Which of 11 lead-doped crystals has a change in volume per atom of 1.36 %, within 0.10 %? We calculated the change in volume per atom with r2SCAN in VASP, one candidate at a time. As a starting point, the table below lists the distance to the site's neighbours of each candidate as obtained in earlier calculations.

| candidate | crystal structure | defect | mean distance to neighbours (Å) |
|---|---|---|---|
| Hf2Ta3NbC6 | P2/m | Pb-doped, cell of 24 atoms | 2.3976 |
| YAl3 | Cu3Au type | Pb-doped, cell of 32 atoms | 3.1147 |
| CrCuS2 | R3m | Pb-doped, cell of 28 atoms | 2.7884 |
| HgS | zinc blende | Pb-doped, cell of 32 atoms | 2.8107 |
| MgNi2Sb | Heusler | Pb-doped, cell of 32 atoms | 2.7384 |
| CdAs2 | I4_122 | Pb-doped, cell of 24 atoms | 2.8990 |
| Ga3AgAs2Se2 | P-4m2 | Pb-doped, cell of 32 atoms | 2.7700 |
| GaCuSn2O6 | R3 | Pb-doped, cell of 40 atoms | 2.4179 |
| In4Te3 | R-3m | Pb-doped, cell of 28 atoms | 3.2235 |
| Zr2Hf2C3N | R-3m | Pb-doped, cell of 32 atoms | 2.4644 |
| TlBiSeS | R3m | Pb-doped, cell of 28 atoms | 3.1164 |

The choice of candidates was guided by earlier results for lead-doped crystals, in which a larger distance to the site's neighbours mostly goes with a smaller change in volume per atom. The calculation for Pb-doped Hf2Ta3NbC6, taken first, gives 3.49 %. With the value above the target, the search moved to Pb-doped HgS, a crystal with a larger distance to the site's neighbours (2.8107 Å), which gives 1.85 %. Fitting a straight line to the last two points, the target corresponds to a distance to the site's neighbours near 2.9341 Å. Pb-doped CdAs2, at 2.8990 Å, is the nearest candidate left and yields 1.91 %. The value for Pb-doped CdAs2 departs further from the target, against the expected trend, so the distance to the site's neighbours evidently does not determine the outcome alone. To lower the result, we selected a crystal with a larger distance to the site's neighbours: Pb-doped YAl3, at 3.1147 Å. Its calculation yields 1.93 %. Contrary to the rule of thumb, the result for Pb-doped YAl3 moved away from the target, indicating that the distance to the site's neighbours is not the only factor. Since the result is too high, Pb-doped In4Te3, whose distance to the site's neighbours is larger at 3.2235 Å, was calculated next, giving 1.30 %. The result lies within the tolerance, and this crystal is therefore the one sought.